The band gap of ScCuS2 (P3m1) should come to 1.154 eV, within 0.005 eV. The pressure that achieves this is sought with r2SCAN in Quantum ESPRESSO 7.5. The crystal structures were relaxed beforehand with PBE. At 0, 1.5, 3 and 6 GPa a run is possible, and at no other setting.

The first run, at 0 GPa, gives 1.202 eV. Already at an end of the range, the first run gave a value that is too high. That leaves settings on one side only. Next is 1.5 GPa, which gives 1.178 eV. By a linear estimate, the target lies near 3.0 GPa. The next run uses the nearest setting, 3 GPa, and returns 1.155 eV. This lies within the tolerance. Done in three runs.